# Adjustment of the band gap of HgSbS3 (single layer) by variation of share of S replaced by Se

This section determines the share of S replaced by Se required for HgSbS3 (single layer) to reach a band gap of 1.622 eV within 0.040 eV. All runs were performed in GPAW at the GLLB-SC level. These calculations start from structures relaxed with a different method, PBEsol. Of all conceivable settings, runs are possible only at 0, 33.3, 66.7, 83.3 and 100 %.

Starting at 0 % gave 2.467 eV.

A value that was too high was obtained with the first run, which used an extreme setting. Settings on one side only are left to be tried. 66.7 % was run next and yielded 1.594 eV.

The target of 1.622 eV is thereby met within the tolerance, and the search was stopped.